# Density of NbVS4 (Cmmm) as a function of pressure

Search for the pressure that brings the density of NbVS4 (Cmmm) to 4.00 g/cm³, within 0.02 g/cm³. The values are calculated with PET-OMat-S in UPET. Only the following settings are available: 0, 2, 4 and 8 GPa.

At 0 GPa, the first run gives 3.90 g/cm³. Because pressure raises the density and the current value is too low, the next setting to try is 4 GPa. This yields 4.08 g/cm³. The last two runs define a straight line. It hits the target near 2.2 GPa. The run at 2 GPa, the nearest setting, gives 3.99 g/cm³. The target was 4.00 g/cm³. This result is within the tolerance, so the search ends.